# Tuning the volume per atom of CaO (rock salt) by biaxial strain in the (111) plane

We determine the biaxial strain in the (111) plane at which the volume per atom of CaO (rock salt) reaches 13.95 Å³, within 0.03 Å³, using r2SCAN calculations in the unnamed plane-wave code. Calculations are available only at -1.6, -0.8, 0, +0.8 and +1.6 %.

The first run, at 0 %, gives 13.78 Å³. It is known that stretching a crystal usually gives it more volume. As the result was too low, the search moved to +0.8 % and obtained 13.94 Å³. With this, the search for 13.95 Å³ is complete after two runs.